Finding a crystal with a target effective hole mass among crystals of space group R3m

Among 9 crystals of space group R3m, find one with an effective hole mass of 0.686 mₑ (tolerance 0.070 mₑ). Calculations: PBEsol in the unnamed code, one candidate per run. Each candidate's minimum direct gap, from earlier calculations:

| candidate | minimum direct gap (eV) |
|---|---|
| GaInGeO4 | 1.68 |
| ScZnInO4 | 1.83 |
| Ga3B2P5 | 0.63 |
| Al4GaP5 | 2.10 |
| Sc2AlIn2N5 | 2.22 |
| Mg2Zn5Te6S | 0.72 |
| ZnAlPSe | 1.98 |
| Al3GaInAs5 | 0.47 |
| Al3GaInN5 | 1.09 |

The choice uses a trend from earlier results for crystals of space group R3m: where the minimum direct gap is larger, the effective hole mass is mostly larger too.

ScZnInO4 goes first and gives an effective hole mass of 1.902 mₑ.

Since the value is too high, the next candidate is Al3GaInN5, whose minimum direct gap is smaller (1.09 eV). Result: 0.652 mₑ.

It matches 0.686 mₑ, which ends the search after two runs.